For Li2ZrN2 (P-3m1), the biaxial strain in the (0001) plane is varied until the effective electron mass is within 0.01 mₑ of 0.77 mₑ. All runs use PBE in Elk. Crystal structures were relaxed with PBEsol before these calculations. Calculations are available only at -1.6, -0.8, 0, +0.8 and +1.6 %.

A first calculation at 0 % gives 0.72 mₑ. Too low. To find the direction, the next run is made at -1.6 %, giving 0.65 mₑ. Fitting a straight line to the last two results puts the target near +1.14 %. The run at +0.8 %, the closest available setting, gives 0.77 mₑ. This value meets the target within the tolerance, and the search is finished after three runs.

The following table lists every run described above, in order of execution.

| strain (%) | electron mass (mₑ) |
|---|---|
| 0 | 0.72 |
| -1.6 | 0.65 |
| 0.8 | 0.77 |